The question addressed is which pressure gives BeCdSi2P4 (I-4) a volume per atom of 17.69 Å³ to within 0.10 Å³. The answer comes from a series of PET-OMat-S calculations in UPET. The available settings are 0, 4, 8, 12 and 16 GPa, and runs at any other setting are not possible.

At 0 GPa, the starting point, the result is 19.17 Å³.

The latest result is too high. The next setting is taken from the side indicated by the fact that pressure lowers the volume per atom, so the search proceeds to 8 GPa, where the value is 17.66 Å³. Since the result falls inside the tolerance, the search is complete after two runs.